Using UPET 0.3.1 and PET-MAD-S 1.6, we search for the pressure at which La2AuSi3Ge3 (Amm2) reaches a lattice parameter c of 22.404 Å within 0.010 Å. Calculations are available only at the following settings: 0, 1, 2 and 4 GPa.

To start, we try 1 GPa, which gives 22.346 Å. Physics tells us that pressure usually shortens the lattice parameters. With the current value too low, the search moves to 0 GPa, which gives 22.404 Å. Since this result is within the tolerance of the target, no further run is needed.